The task is to find out at which pressure the density of Al2O3 (corundum) equals 3.92 g/cm³, within 0.01 g/cm³, using calculations with PBEsol in the unnamed code. Only the settings -2, -1, 0, 0.9, 2.1, 9, 15, 22.5 and 30 GPa can be used for the runs, so we have to pick from this list.

We start at 0 GPa and get 3.96 g/cm³. Our result is too high, so we need to move the setting. We know that pressure raises the density. That points us to −2 GPa, which gives 3.92 g/cm³. We have hit the target of 3.92 g/cm³ closely enough, so no more runs are needed. In total the search took two runs.